### Finding the biaxial strain in the (001) plane that gives Sn4Te2SeS (P2/m) a chosen volume per atom

For Sn4Te2SeS (P2/m), the aim is a volume per atom of 28.94 Å³, within 0.09 Å³. The biaxial strain in the (001) plane is varied, and each setting is calculated with PBE in GPAW. Runs can be carried out at -3, -1.5, 0, +1.5 and +3 %, and at no other setting.

The search begins at -1.5 %, which yields 28.79 Å³.

The value so far is too low. It is known that stretching a crystal usually gives it more volume. The next run therefore uses +1.5 %, which gives 29.64 Å³.

The target lies between the results at -1.5 % and +1.5 %. The next run is therefore at 0 %, between the two. It gives 29.23 Å³.

No available setting meets the target of 28.94 Å³. The results for -1.5 % and 0 % lie on either side of it. -1.5 % comes closest, at 28.79 Å³. Linear interpolation places the target near -1.0 %.